Screening crystals of space group R3m for a target volume per atom

Of 15 crystals of space group R3m, which reaches a volume per atom of 15.771 Å³ (tolerance 0.800 Å³)? Each candidate is calculated in turn with PBEsol in VASP 6.6.1. The table gives the known mean atomic mass of each candidate.

| candidate | mean atomic mass (u) |
|---|---|
| HfTi4C2N3 | 43.60 |
| CoO | 37.47 |
| Zn2NF | 40.94 |
| Co3Sn2IN | 79.30 |
| Al3GaIn3Sb7 | 96.25 |
| YSc2GaN4 | 38.07 |
| Ga4InSb5 | 100.25 |
| Sc2PdPtBi2 | 134.90 |
| AlCuSe2 | 62.12 |
| Al2Ga3As5 | 63.77 |
| MgPbSe2 | 97.36 |
| Hg2SnPb2S5 | 109.46 |
| HfNbPb2O6 | 78.18 |
| In2BiSb | 140.09 |
| In2B3As4N | 57.58 |

Among crystals of space group R3m, those with a higher mean atomic mass have mostly had a larger volume per atom in earlier results. The choice follows this trend.

The first candidate, In2BiSb, gives 36.268 Å³.

A lower mean atomic mass should lower the result. Candidate In2B3As4N (57.58 u) gives 15.869 Å³.

The target was 15.771 Å³, and this crystal meets it. Search stopped after two runs.